# Biaxial strain in the (100) plane needed for a target minimum direct gap in Mg2SiSnAs4 (I-4)

Goal: find the biaxial strain in the (100) plane at which Mg2SiSnAs4 (I-4) has a minimum direct gap of 2.320 eV, within 0.010 eV. We use mTASK calculations in VASP. The crystal structures were relaxed with HSE06 before these calculations. The data set covers -2, -1, 0, +1 and +2 % and no other settings.

We start at 0 %. This gives 2.509 eV. This is too high. One run does not show which way to go, so a second run is made at +1 %. It gives 2.459 eV. This is closer, but not close enough. We go further, to +2 %. The result is 2.317 eV. This is close enough to 2.320 eV. The search is complete. For exactly 2.320 eV, interpolation between the runs gives about +1.98 %.